### Which of the films that contain copper has the wanted work function

Which of 10 films that contain copper has a work function of 4.694 eV, within 0.050 eV? The work function is calculated for one candidate at a time with PBEsol in VASP 6.6.1. Previous calculations supply the following values of mean nearest-neighbour distance:

| candidate | crystal structure | film | mean nearest-neighbour distance (Å) |
|---|---|---|---|
| Sc2InNiCu(100) | – | 7 Å, Cu at the surface | 2.55 |
| ZrCuSiAs(100) | P4/nmm | 5.5 Å | 2.51 |
| Al2Cu(001) | Immm | 12.4 Å | 2.65 |
| Mn2Cu3(100) | C2/m | 11.0 Å | 2.51 |
| CuAuSb2(10-10) | P-3m1 | 7.4 Å | 2.62 |
| MgCuSe2(100) | Pmn2_1 | 4.0 Å | 2.34 |
| CuBi2(101) | I4/mcm | 6.6 Å | 2.71 |
| Zr4CuAgPt2(110) | – | 9 Å, Ag at the surface | 2.77 |
| NiCuSb2(10-10) | P-3m1 | 7.0 Å | 2.50 |
| NiCu2(001) | – | 11 Å, Ni at the surface | 2.48 |

Within films that contain copper, earlier results link a larger mean nearest-neighbour distance to a smaller work function in most cases. This points the search to the next candidate.

First comes MgCuSe2(100), whose work function is 5.544 eV. The result is above the target. We turn to ZrCuSiAs(100), whose mean nearest-neighbour distance is larger at 2.51 Å, and obtain 4.637 eV. A straight line through the last two results puts the target at a mean nearest-neighbour distance of about 2.50 Å. Of the remaining candidates, NiCuSb2(10-10) comes nearest, with 2.50 Å, and it gives 4.720 eV. Its value matches the target of 4.694 eV within the tolerance, so this is the crystal the search looked for.